# Adjusting biaxial strain in the (0001) plane to reach a target band gap in Sr2HgB2O6 (R-3m)

For Sr2HgB2O6 (R-3m), the biaxial strain in the (0001) plane is varied until the band gap comes to 1.888 eV within 0.004 eV, with each run calculated by r2SCAN in VASP. Runs are possible only at the following settings: -3, -2, -1 and 0 %.

The search begins at 0 %, which gives 1.907 eV. Starting from an end setting gave a result that is too high. The search therefore proceeds in the one direction left open, to -2 %, where the result is 1.857 eV.

Using a straight line through the two latest results gives about -0.8 %, and the run at -1 %, the nearest setting, gives 1.887 eV. The search is complete after three runs, since the value meets the tolerance.

For reference, all runs carried out so far are collected here in the order they were made.

| strain (%) | band gap (eV) |
|---|---|
| 0 | 1.907 |
| -2 | 1.857 |
| -1 | 1.887 |